Which of 14 crystals of space group Amm2 has a longitudinal speed of sound of 5.507 km/s, within 0.090 km/s? The longitudinal speed of sound is calculated for one candidate at a time with MACE-MPA-0+D3(BJ) in MACE.

Known mean nearest-neighbour distances from earlier calculations, one per candidate:

\begin{tabular}{lr}
\hline
candidate & mean nearest-neighbour distance (Å) \\
\hline
MgSiP2O8 & 1.595 \\
TaSbO5 & 1.940 \\
MgTaVO6 & 1.814 \\
GaIn3As3P & 2.546 \\
In4AsP3 & 2.571 \\
Sr2ZrSnO6 & 2.200 \\
CsScHf2O6 & 2.114 \\
GaIn3P4 & 2.469 \\
Ba2TiPbO6 & 2.142 \\
CaZn3O4 & 2.015 \\
Zn3CdO4 & 2.000 \\
RbScHf2O6 & 2.101 \\
GaIn3As2P2 & 2.504 \\
KScSn2O6 & 2.103 \\
\hline
\end{tabular}

Among crystals of space group Amm2, a larger mean nearest-neighbour distance has mostly gone with a lower longitudinal speed of sound in earlier results, and the search uses this. For KScSn2O6, the first candidate, the calculated longitudinal speed of sound is 6.433 km/s. To bring the value down, the next choice has a larger mean nearest-neighbour distance: GaIn3P4, with 2.469 Å, giving 5.060 km/s. The last result is below the target, so Ba2TiPbO6 follows, whose mean nearest-neighbour distance of 2.142 Å is smaller. It yields 4.905 km/s. Ba2TiPbO6 goes against the rule of thumb, since its result lies further from the target. The mean nearest-neighbour distance alone does not decide the outcome. To raise the value, the next choice has a smaller mean nearest-neighbour distance: CsScHf2O6, with 2.114 Å, giving 5.452 km/s. This is the crystal the search was looking for. It took four runs.